# GaInTeSe (R3m): biaxial strain in the (0001) plane required for a given band gap

For GaInTeSe (R3m), the biaxial strain in the (0001) plane giving a band gap of 0.21 eV, to within 0.03 eV, was sought through a series of calculations with PBE+D3(BJ) in VASP. The available settings were limited to -2.4, -1.2, 0 and +1.2 %, and no runs were made at other values.

At 0 %, the starting point, the result was 0.36 eV. The result was too high, and by itself it could not show the direction to take. A run at -2.4 % followed and gave 0.76 eV. The straight line through the two most recent results crossed the target near +0.9 %. At +1.2 %, the nearest available setting, the result was 0.19 eV. With this value inside the tolerance, the search was complete after three runs.

The runs were entered in the following table in the order in which they were performed.

<table>
<tr><th>strain (%)</th><th>band gap (eV)</th></tr>
<tr><td>0</td><td>0.36</td></tr>
<tr><td>-2.4</td><td>0.76</td></tr>
<tr><td>1.2</td><td>0.19</td></tr>
</table>